For LaCu3Pt2 (P6/mmm), we search for the strain along [1-100] under uniaxial stress at which the uniaxial stress equals −1.300 GPa within 0.200 GPa. All runs use PET-OMat-S in UPET. Only -1.6, -0.8, +0.8 and +1.6 % are available as settings for the runs.

The search begins at +1.6 %, which gives 1.784 GPa. We know that more stretching needs more tensile stress. With the current value too high, this points to +0.8 %, which yields 0.930 GPa.

Through the last two results, a straight line hits the target near −1.29 %. At −1.6 %, the nearest setting we can use, we get −1.885 GPa. The last two runs, joined by a straight line, reach the target near −1.10 %. The run at −0.8 %, the nearest setting, returns −0.910 GPa. No available setting meets the tolerance. The neighbours −1.6 % and −0.8 % bracket the target −1.300 GPa, and −0.8 % comes closest with −0.910 GPa. Linear interpolation between them puts the target at about −1.12 %.